## Finding a target maximum zone-centre phonon frequency without LO shift among crystals of space group P2/m

Question: which of 11 crystals of space group P2/m has a maximum zone-centre phonon frequency without LO shift of 246.1 cm⁻¹, within 7.0 cm⁻¹? The maximum zone-centre phonon frequency without LO shift is calculated with r2SCAN in VASP, one candidate at a time.

Each candidate has a known mean nearest-neighbour distance from earlier work. The values are these:

```
candidate  mean nearest-neighbour distance (Å)
TaW2Mo                                   2.745
Y2ScAlN4                                 2.261
ScAlIn2N4                                2.192
YScIn2N4                                 2.320
Y2AlInN4                                 2.256
LuScIn2N4                                2.306
YScAl2N4                                 2.147
Si5Ge                                    2.360
Y2ScGaN4                                 2.262
Y2ScInN4                                 2.346
TiTaNb2C4                                2.212
```

Earlier data on crystals of space group P2/m help here. Those with a larger mean nearest-neighbour distance tend to have a lower maximum zone-centre phonon frequency without LO shift. So the mean nearest-neighbour distance points to the next candidate. Start with ScAlIn2N4. Result: 658.6 cm⁻¹. Since the result is too high, the next candidate has a larger mean nearest-neighbour distance. This is TaW2Mo, with 2.745 Å. Its result: 243.6 cm⁻¹. The tolerance is met, so this is the crystal we wanted.